### Phonon-limited resistivity at 300 K of crystals of the Cu3Au type: locating a target value

Which of the 12 crystals of the Cu3Au type has a phonon-limited resistivity at 300 K of 10.7 μΩ cm, within 0.3 μΩ cm, is found by calculating candidates in turn with r2SCAN in the unnamed plane-wave code. Previous calculations provide the Fermi velocity of all candidates. They are collected in the following table.

| candidate | mean Fermi velocity (×10⁵ m/s) |
|---|---|
| NbIr3 | 6.56 |
| HfIr3 | 5.16 |
| CuMo3 | 6.88 |
| HfAl3 | 8.50 |
| ZnPt3 | 4.63 |
| Zr3Hf | 4.50 |
| ZrAl3 | 7.55 |
| Cu3Au | 9.00 |
| ZrIr3 | 5.33 |
| CuPt3 | 4.19 |
| NiW3 | 5.50 |
| TiIr3 | 4.88 |

In earlier results for crystals of the Cu3Au type, the Fermi velocity and the phonon-limited resistivity at 300 K mostly move in opposite directions: a higher Fermi velocity, a lower phonon-limited resistivity at 300 K. This trend guides the search among the candidates.

The search begins with HfAl3, which gives 8.2 μΩ cm. The last result is too low, so the next candidate has a lower Fermi velocity: ZrAl3, with 7.55 ×10⁵ m/s. It gives 10.0 μΩ cm. Fitting a straight line to the last two results gives a Fermi velocity of roughly 7.18 ×10⁵ m/s. Of those left, CuMo3 (6.88 ×10⁵ m/s) is nearest, and its value is 10.5 μΩ cm. This crystal meets the target 10.7 μΩ cm within the tolerance, so it is the one sought. The search ends after three runs.